Which of 17 crystals of space group I4/mmm that contain germanium has a mean nearest-neighbour distance of 2.71 Å, within 0.02 Å? To find out, I calculated the mean nearest-neighbour distance of the candidates one at a time with MACE-MPA-0 in MACE 0.3.16. For all candidates the mean atomic mass was already available, as follows:

| candidate | mean atomic mass (u) |
|---|---|
| Sc2Al4FeGe2 | 44.33 |
| Ni3Pt5Si8Ge8 | 81.55 |
| Ge4SnS5 | 56.95 |
| Ru2Ge3 | 84.01 |
| CaCo2Ge2 | 60.64 |
| Zr4GeO10 | 39.83 |
| RuGe2 | 82.11 |
| MoGe2 | 80.40 |
| CaMn2Ge2 | 59.04 |
| LuNi2Ge2 | 87.52 |
| NdAu2Ge2 | 136.69 |
| GeBi4 | 181.71 |
| Fe12Pt2SiGe | 72.56 |
| YNi2Ge2 | 70.31 |
| SrZn2Ge2 | 72.73 |
| GeSn3Se4 | 93.08 |
| Ge3Te2S | 84.19 |

For crystals of space group I4/mmm that contain germanium, earlier results indicate that the mean nearest-neighbour distance is mostly larger where the mean atomic mass is higher. The choice of candidates followed this. The first calculation, for LuNi2Ge2, gave 2.50 Å. As the value was too low, I moved to NdAu2Ge2, whose mean atomic mass of 136.69 u is higher. It gave 2.71 Å. This is the crystal I was looking for, so the search ends here.